Find the biaxial strain in the (0001) plane that brings the in-plane stress of CdGeO3 (R-3c) to -3.914 GPa within 0.800 GPa. Calculations use PBEsol in CP2K 2026.2. Only -2, -1, +1 and +2 % may be used as settings for the runs.

Starting at +2 %, the calculation gives 7.676 GPa. At present the value is too high. It is known that more stretching needs more tensile stress, so the search moves to +1 %. This gives 4.008 GPa. A straight line through the two latest results meets the target near -1.2 %, so the next run is at -1 %: -4.309 GPa. The result agrees with the target of -3.914 GPa within the tolerance, so no further runs are needed.